On the choice of biaxial strain in the (0001) plane for a specified volume per atom in MgCN2 (R-3m)

This section determines, by calculation with r2SCAN in GPAW 26.7.0, the biaxial strain in the (0001) plane that gives MgCN2 (R-3m) a volume per atom of 10.612 Å³ to within 0.030 Å³. At settings other than -1.2, 0, +1.2 and +2.4 %, no runs could be done.

The search begins at +2.4 %, where the result is 11.297 Å³. It is known that stretching a crystal usually gives it more volume. With the current value too high, the search therefore moves to +1.2 %, where the result is 11.073 Å³. A straight line fitted through the two latest points meets the target near -1.3 %. The closest setting available, -1.2 %, yields 10.629 Å³. The deviation from the target is now within the tolerance, and the search is concluded.